A maximum zone-centre phonon frequency without LO shift of 198 cm⁻¹, within 30 cm⁻¹, is looked for among 11 crystals that contain lutetium. Candidates are calculated singly with MACE-MPA-0 in MACE 0.3.16.

Values of bulk modulus, known for each candidate from previous calculations, are summarised in the following table.

```
candidate   structure  bulk modulus (GPa)
Lu2In3N5         Immm              170.12
LuScAlGaO6         Cm              121.29
LaLu3Y2O9          Cm              141.31
LaLuAl2O6       P-3m1              150.87
LuTaO4           Cmmm              181.74
Lu3Sb2S         P-3m1               70.55
LuYInNi2         Amm2               81.24
Ce2LuYO6           Pm              120.12
Ba2LuTaO6      P4/mmm              138.29
Lu2CoRhC2        Pmmm              141.98
LuHg        CsCl type               71.01
```

Among crystals that contain lutetium, a higher bulk modulus has mostly been found together with a higher maximum zone-centre phonon frequency without LO shift in earlier results. The choice of the next candidate was guided by this.

1. Ba2LuTaO6 is calculated first, and its maximum zone-centre phonon frequency without LO shift comes out as 750 cm⁻¹.
2. The result is above the target. Lu3Sb2S, whose bulk modulus is lower (70.55 GPa), is calculated next, and 211 cm⁻¹ is obtained.

This crystal matches the target of 198 cm⁻¹ within the tolerance and is taken as the result of the search.